Calculations with PBE in the unnamed plane-wave code determine at which thickness of a film with (11-20) faces the minimum direct gap of MgZn3Se2S2 (P3m1) reaches 2.172 eV within 0.030 eV. The accessible settings are limited to 4, 6, 8 and 10 Å.

A first run at 6 Å gives 2.406 eV. The result is above the target. To find the direction, a second run is made at 8 Å, which gives 2.331 eV. Right direction, but not far enough. The next run, at 10 Å, gives 2.174 eV. This lies within tolerance, so the search stops after three runs.